The question was which pressure gave Cu2O (Pn-3m) a density of 6.262 g/cm³, within 0.040 g/cm³. It was answered with calculations using r2SCAN in VASP. The set of settings at which runs could be made was restricted to 0, 4, 8, 12 and 16 GPa.

At 16 GPa, the first run gave 6.806 g/cm³. At this point the result was too high. It is known that pressure raises the density. The search therefore moved to 12 GPa, which gave 6.663 g/cm³.

Following a straight line through the last two points, the target was expected at about 0.8 GPa. The next run, at 0 GPa, gave 6.160 g/cm³. A linear estimate from the last two runs put the target at about 2.4 GPa, so the next run was made at the nearest available setting, 4 GPa. It gave 6.340 g/cm³. The search ended without a setting that met the tolerance. The target of 6.262 g/cm³ lay between the results for the neighbouring settings 0 GPa and 4 GPa, but neither was close enough. The closer of the two was 4 GPa, with 6.340 g/cm³. A straight line between the two results reached the target at about 2.3 GPa.